Which of these 13 point defects in crystals that contain tungsten reaches a change in volume per atom of 7.8 % within 0.1 %? Running them in turn with SevenNet-0+D3(BJ) in SevenNet. Earlier calculations give the distance to the site's neighbours of each candidate. They are listed below.

| candidate | crystal structure | defect | mean distance to neighbours (Å) |
|---|---|---|---|
| W4Se5S3 | Cm | P-doped, cell of 24 atoms | 2.444 |
| W2TeSe3 | P3m1 | As-doped, cell of 24 atoms | 2.521 |
| W2Se3S | C2/m | 8.33% Cl | 2.539 |
| WSe2 | P6_3/mmc | Cl-doped, −0.5% biaxial strain in the (0001) plane, cell of 24 atoms | 2.540 |
| W4TeS7 | P3m1 | P-doped, cell of 36 atoms | 2.443 |
| WMoS4 | P-6m2 | Fe-doped, cell of 24 atoms | 2.332 |
| WMoTeS3 | P3m1 | Ga-doped, cell of 36 atoms | 2.649 |
| WMoTe2SeS | Cm | Sn-doped, cell of 24 atoms | 2.827 |
| W3MoSe6S2 | P3m1 | 25% Br | 2.608 |
| WMo3S8 | Imm2 | Bi-doped, cell of 24 atoms | 2.627 |
| WMo3SeS7 | P3m1 | Cl-doped, cell of 48 atoms | 2.526 |
| W3Se2S4 | Cm | 12.5% Cl | 2.518 |
| W2Mo2SeS7 | P3m1 | 25% V | 2.396 |

We pick using a trend seen before in point defects in crystals that contain tungsten. Those with a larger distance to the site's neighbours mostly have a larger change in volume per atom. The trend is not assumed beyond point defects in crystals that contain tungsten. Began with Fe-doped WMoS4, which gives 1.3 %. Too low a result points to a larger distance to the site's neighbours, and Bi-doped WMo3S8, at 2.627 Å, is calculated next, yielding 7.8 %. That matches the target of 7.8 %. This is the crystal we looked for.